## Screening films that contain lithium by ionisation energy

The task is to find, among 12 films that contain lithium, a crystal whose ionisation energy is 4.00 eV within 0.20 eV. The calculations use PBE in Quantum ESPRESSO. They are done one candidate at a time. The band gap of every candidate is known from earlier calculations. Here they are.

```
candidate         crystal structure    film  band gap (eV)
LiCuO(110)                   I4/mmm  12.0 Å           1.59
Li2ZnCdP2(11-20)                R3m   8.4 Å           1.08
NaLiCl2O8(010)                 Amm2   6.8 Å           5.50
Li2O(111)              antifluorite  21.4 Å           2.97
Li2HfN2(10-11)                P-3m1   7.5 Å           0.97
Na3Li3Bi2(11-20)              P-6m2  10.4 Å           0.38
Li4BrCl3(11-20)                R-3m   7.4 Å           4.75
LiBO2(110)                    I-42d   6.0 Å           5.35
Li2TaSbO6(11-20)                R-3   7.8 Å           2.12
Li2TaNbO6(11-20)                R-3   7.8 Å           2.76
LiAg3Cl4(100)                  C2/m  19.1 Å           1.62
Li3LaSeC(11-20)                P3m1   8.1 Å           1.13
```

Earlier results on films that contain lithium help here. Where the band gap is larger, the ionisation energy is mostly higher. The next candidate is chosen on this basis. We calculate Li2TaNbO6(11-20) first. Its ionisation energy is 6.92 eV. The last result is too high. So the next candidate has a smaller band gap: Na3Li3Bi2(11-20), at 0.38 eV. It gives 3.52 eV. The linear estimate from the last two results is a band gap of about 0.72 eV. Among the remaining candidates, Li2HfN2(10-11) is nearest, with 0.97 eV. The result is 3.32 eV. The result for Li2HfN2(10-11) moved away from the target, against the rule of thumb. So the band gap is not all that counts. The search continues. We are below the target. We pick a crystal with a larger band gap. That is LiAg3Cl4(100), with 1.62 eV, and it gives 6.02 eV. Linear estimate from the last two results: band gap about 1.13 eV. Closest remaining candidate Li3LaSeC(11-20) (1.13 eV) gives 3.24 eV. The result is too low. LiCuO(110) has a larger band gap, namely 1.59 eV. It comes out at 3.91 eV. The target was 4.00 eV. This crystal meets it, so the search stops here.